The aim was to find the biaxial strain in the (0001) plane at which the in-plane stress of TiS2 (CdI2 type) reached -4.33 GPa, within 0.60 GPa. Each run was a PBE+D3(BJ) calculation in VASP. The calculations could be set up only at the following settings: -3, -1.5, +1.5 and +3 %.

The first run, at -1.5 %, gave -2.70 GPa. The value so far was too high. Since more stretching needs more tensile stress, the next run used -3 %, which gave -5.61 GPa. Between the adjacent settings -3 % and -1.5 %, the result passed through -4.33 GPa without either value landing within the tolerance. The recorded best was -3 %, with -5.61 GPa. On a straight line between the two results, the target would be reached at about -2.3 %.